This entry finds the biaxial strain in the (001) plane at which the band gap of MgGa4CdO8 (F-43m) reaches 2.19 eV, within 0.01 eV. Calculations with PBE in Quantum ESPRESSO 7.5 supply each value. Only the settings -2, -1, 0, +1 and +2 % are available for this search.

Starting at +2 %, the calculation gives 2.02 eV. The opening run takes the outermost setting and falls short of the target. No setting lies further out, so the next candidate is 0 %. It gives 2.19 eV. This result is close enough to 2.19 eV, and the search ends after two runs.